Target: a maximum atomic spin moment of 1.222 μB, within 0.060 μB, among 8 crystals that contain sulfur. Each candidate is calculated in turn with PBEsol in Quantum ESPRESSO. Structures used here had been relaxed beforehand with PBE. From earlier calculations, the density of states near the Fermi level of each candidate is:

```
candidate    structure  DOS within 0.2 eV of the Fermi level (states/eV per atom)
ScMn2CuS4       P4/mmm                                                      0.512
Li2VS2           P-4m2                                                      0.445
ScCo2CuS4       P4/mmm                                                      0.764
TaVS5               Pm                                                      0.642
V2S5              Cmmm                                                      0.534
TlCo2S2         I4/mmm                                                      0.640
TiS        zinc blende                                                      1.384
CoCu2SiS4        I-42m                                                      0.395
```

For crystals that contain sulfur, earlier results link a higher density of states near the Fermi level to a smaller maximum atomic spin moment in most cases. The choice of candidates follows that trend.

Run 1: TlCo2S2, with 0.821 μB.

With the result too low, the search moves to Li2VS2, whose density of states near the Fermi level is 0.445 states/eV per atom, a lower value. It yields 2.193 μB.

Linear estimate from the last two results: a density of states near the Fermi level of about 0.583 states/eV per atom. The closest candidate left is V2S5, at 0.534 states/eV per atom, which yields 0.497 μB.

The next choice follows a straight line through the last two results, which reaches the target at a density of states near the Fermi level near 0.496 states/eV per atom. Nearest remaining is ScMn2CuS4 (0.512 states/eV per atom), with 1.192 μB.

Target of 1.222 μB met. This crystal is the one the search was after.